This search varies the share of Nb replaced by Ta for ScNb3Re2 (Imm2). The target formation energy is -0.1791 eV/atom, within 0.0009 eV/atom. Each run is a calculation with r2SCAN in the unnamed plane-wave code. The available settings are 0, 33.3, 66.7 and 100 %. No other setting can be run.

Start at 66.7 %. The run gives -0.2063 eV/atom. Too low. With one run, the way to go is unclear. The second run, at 0 %, gives -0.1774 eV/atom. Since the target lies between the results at 0 % and 66.7 %, the next run is at 33.3 %. It gives -0.1796 eV/atom. The result is close enough to the target. No further run is needed. Interpolating between runs, the setting for exactly -0.1791 eV/atom is about 25.7 %.